Tuning the strain normal to the plane of TaNbW2Se8 (Pmm2) by biaxial strain in the (010) plane

At which biaxial strain in the (010) plane does the strain normal to the plane of TaNbW2Se8 (Pmm2) come to 0.660 %, within 0.060 %? Calculations with rev-vdW-DF2 in VASP 6.6.1 answer this. Runs are available only at the following settings: -1.6, -0.8, +0.8 and +1.6 %.

The first calculation is done at +1.6 % and comes out at -0.619 %.

At this point the value is too low. We know that a crystal that is stretched in a plane usually gets thinner across it. Following that, the next choice is -0.8 %, and the result is 0.316 %.

From a straight line through the two latest results, the target should be reached at roughly -1.68 %. At -1.6 %, the nearest setting available, the result is 0.650 %.

That is within the tolerance of the target, so the search ends after three runs in total.